## Finding the biaxial strain in the (0001) plane at which AlBiO3 (R3m) reaches a set minimum direct gap

We look for the biaxial strain in the (0001) plane that brings the minimum direct gap of AlBiO3 (R3m) to 2.90 eV, within 0.01 eV, calculating each setting with PBE in VASP. Only the settings -3, -2, -1 and 0 % are available, so the search is limited to these values.

The search opens with a run at 0 %, which gives 3.02 eV.

The value from the first run, made at the extreme setting, is too high. With only one direction left, we take −1 % next. The result is 2.98 eV.

A linear estimate based on the last two runs gives −3.0 %. Next is −3 %, the closest available setting, with a result of 2.90 eV.

This is within the tolerance, so the search ends here.